Tuning the band gap of Si2GeN4 (Pm) through the biaxial strain in the (001) plane

For Si2GeN4 (Pm), the biaxial strain in the (001) plane is varied until the band gap reaches 4.041 eV within 0.010 eV, with each run calculated by GFN1-xTB in tblite. The choice is limited to -2, -1, 0, +1 and +2 %, because runs were possible only at these settings.

We start at +1 %, which gives 3.893 eV. Because the value is too low and one run gives no direction, a second calculation is done at -1 %. The result is 4.009 eV.

From a straight line through the last two runs, the target should be reached near -1.6 %. The run at -2 %, the nearest available setting, gives 4.037 eV. The difference from the target is within the tolerance, and the search was complete after three runs.